Calculations with HSE06 in the unnamed code were used to find, among 15 point defects in crystals that contain silicon, one whose maximum gap near the Fermi level is 3.421 eV, within 0.200 eV. One candidate was calculated at a time. For each candidate the distance to the site's neighbours was known beforehand from earlier calculations, as shown in the following table.

```
candidate	crystal structure	defect	mean distance to neighbours (Å)
ZnAg2SiS4	Pc	O-doped, cell of 32 atoms	2.3215
Ca3SiO	Imma	12.5% S	2.5901
Si3N4	P31c	Mg-doped, cell of 28 atoms	1.9682
ZrSiO4	I4_1/a	Sb-doped, cell of 48 atoms	1.9548
CaSiO3	cubic perovskite	S-doped, cell of 40 atoms	2.0946
Ca2SiO4	I4/mmm	5% Se	2.3192
SiC	P6_3mc	Re-doped, cell of 32 atoms	1.9901
BaSi2	Pnma	Pt-doped, cell of 24 atoms	2.5024
BeSiN2	Pna2_1	Se-doped, cell of 64 atoms	2.1486
Sr3SiO	Imma	Ge-doped, cell of 40 atoms	3.5748
ZnAg2SiO4	Pc	As-doped, cell of 32 atoms	2.3515
Cu2HgSiTe4	I-42m	As-doped, cell of 32 atoms	2.4249
CdAg2SiS4	Pmn2_1	Ga-doped, cell of 32 atoms	2.2760
SiS2	–	4.17% Ga, sheet	2.4137
In2Si2O7	C2/m	Bi-doped, cell of 33 atoms	2.3606
```

Among point defects in crystals that contain silicon, earlier results indicate that the maximum gap near the Fermi level is mostly smaller where the distance to the site's neighbours is larger. This served as a guide in the search. The search was started with O-doped ZnAg2SiS4, which gave 2.885 eV. Too low a result was obtained, and the next candidate, Se-doped BeSiN2, was picked for its smaller distance to the site's neighbours of 2.1486 Å. Its result is 3.466 eV. With this value the target of 3.421 eV is reached within the tolerance, and this crystal was taken as the answer after two runs.